At what strain along [100] under uniaxial stress does the volume per atom of Cu3AuGe4 (P2/m) reach 16.43 Å³, to within 0.02 Å³? In this example we answer that question with PBEsol calculations in GPAW. Only the following settings are available for the runs: -3, -1.5, 0, +1.5 and +3 %.

Starting at 0 %, we obtain 16.23 Å³. So far the value is too low. Since stretching a crystal usually gives it more volume, the next setting to try is +3 %, which gives 16.42 Å³. That is close enough to the target of 16.43 Å³, and we can stop.